The question is which pressure gives W (bcc) a volume per atom of 15.367 Å³, allowing a deviation of 0.020 Å³. I answer it with VASP 6.6.1, at the r2SCAN+SOC level. Only the settings 0, 2, 4 and 8 GPa are open to calculation.

The run at 0 GPa comes first and gives 15.729 Å³. So far the result is too high. It is known that pressure lowers the volume per atom. This points me to 2 GPa, and that run gives 15.634 Å³.

A straight line through the last two runs reaches the target at about 7.6 GPa. The nearest setting available is 8 GPa, which gives 15.363 Å³. With this value inside the tolerance, the search is complete after three runs.